This search asks which of 12 crystals of 5 elements has a transverse speed of sound of 5.087 km/s, within 0.100 km/s. We calculate the transverse speed of sound with MACE-MPA-0 in MACE, one candidate at a time. Earlier calculations supply these values of the volume per atom for the candidates:

| candidate | structure | volume per atom (Å³) |
|---|---|---|
| LiTiSnSbO6 | R3 | 12.274 |
| Ba2LaCu2BiO7 | Pmm2 | 15.678 |
| Mg2ZnCdAgAu | P3m1 | 18.822 |
| MgZnH4Se2O10 | P-1 | 11.350 |
| HfSi2Ge2Sn3O16 | Pmm2 | 10.654 |
| LaTiAlPbO6 | P4/nmm | 11.896 |
| Sc2AlGa3P3N3 | Cm | 16.172 |
| CsRbAl2As2O7 | Imm2 | 19.002 |
| Al8In2Sb2As3P5 | Cm | 23.998 |
| Li2HgSiTeSe3 | Cc | 26.802 |
| ZrSi4Ge2SnO16 | Cm | 9.582 |
| Al3GaGeSb2Te | Cm | 28.591 |

Among crystals of 5 elements, a larger volume per atom mostly goes with a lower transverse speed of sound, according to earlier results. The search uses this to pick candidates.

First, we calculate Li2HgSiTeSe3 and obtain 1.580 km/s.

To raise the value, the next candidate is ZrSi4Ge2SnO16, with a smaller volume per atom of 9.582 Å³. It gives 5.154 km/s.

This is the crystal the search looks for, so the search stops.